The minimum direct gap of crystals that contain sulfur and a search for a chosen value

My aim was to find a crystal among 11 crystals that contain sulfur with a minimum direct gap of 3.39 eV, allowing a deviation of 0.20 eV. Each candidate was calculated separately with r2SCAN in VASP. For the geometry of each crystal I used structures relaxed earlier with PBE. The table below lists the mean atomic mass of each candidate, which was already known.

\begin{tabular}{lrr}
\hline
candidate & structure & mean atomic mass (u) \\
\hline
Y3BePS4 & P-43m & 48.33 \\
SnPbSeS & R3m & 109.24 \\
Li6S2ICl & P4/mmm & 26.81 \\
Zn4CdS5 & I-4m2 & 53.42 \\
KLiSO4 & P6\_3 & 20.30 \\
Li2CS3 & C2/m & 20.35 \\
Ag6TeSI2 & C2 & 106.07 \\
YNbS2O2 & P-4m2 & 46.32 \\
ZnPbTeS & Pmmn & 108.06 \\
Mg3Se2S & Imm2 & 43.82 \\
BaAg2S2 & P-3m1 & 83.44 \\
\hline
\end{tabular}

Among crystals that contain sulfur, a higher mean atomic mass mostly goes with a smaller minimum direct gap, according to earlier results. This helped me decide which candidate to try.

1. I began the search with Zn4CdS5 and obtained 2.20 eV.
2. To bring the result up, I went to Li6S2ICl, which has a lower mean atomic mass (26.81 u). Its result was 4.25 eV.
3. From a linear estimate based on the last two results, the target should lie near a mean atomic mass of 37.97 u. The closest remaining candidate was Mg3Se2S, at 43.82 u, which gave 3.33 eV.

This crystal matches the target of 3.39 eV within the tolerance, which ended my search.